**GaInO3 (R3c): finding the right strain along [0001] under uniaxial stress for a target maximum zone-centre phonon frequency without LO shift**

Looking for the strain along [0001] under uniaxial stress that puts the maximum zone-centre phonon frequency without LO shift of GaInO3 (R3c) at 587.97 cm⁻¹ to within 0.90 cm⁻¹, using MACE-MPA-0 calculations in MACE. The available settings are limited to 0, +1.5, +3 and +4.5 %, and the answer must be sought among these.

The first run, at 0 %, gives 605.43 cm⁻¹.

Since the first run already used an extreme setting and its value was too high, the search can only move one way. +3 % is next and gives 593.66 cm⁻¹.

A straight line through the last two runs hits the target at about +4.5 %. The nearest available setting is +4.5 %, which gives 588.04 cm⁻¹.

That is within the tolerance, so the search stops here after three runs.